At which biaxial strain in the (100) plane does GeSnPb3C3 (Pm) reach a strain normal to the plane of 1.4 %, within 0.1 %? This is answered with PBEsol calculations in GPAW 26.7.0. Only the settings -2, -1, +1 and +2 % are available for calculation.

The first run, at +2 %, gives -1.2 %. The search has so far given a value that is too low. We used the fact that a crystal that is stretched in a plane usually gets thinner across it to choose the next setting. That setting is -1 %. The result is 0.7 %. A linear estimate gives about -2.1 %. The nearest setting that can be used is -2 %. It gives 1.4 %. The deviation from 1.4 % is within the tolerance. In total, the search took three runs.